For YCu (CsCl type), we look for the share of Y replaced by Sc at which the density equals 6.3 g/cm³ to within 0.1 g/cm³. Each run uses PBEsol in the unnamed plane-wave code. Runs are possible only at 0, 25, 50, 75 and 100 %, so the answer is limited to these settings.

The first run, at 100 %, gives 5.5 g/cm³. Run one was made at the edge of the available settings. Its value was too low, which leaves settings on one side only. Setting 50 % comes next and gives 5.9 g/cm³.

A straight line through the last two runs reaches the target at about 0 %. The nearest available setting is 0 %, which gives 6.3 g/cm³. The result is close enough to 6.3 g/cm³, and no further runs are needed.

Table of runs to date, in the order performed:

```
share replaced (%)	density (g/cm³)
100	5.5
50	5.9
0	6.3
```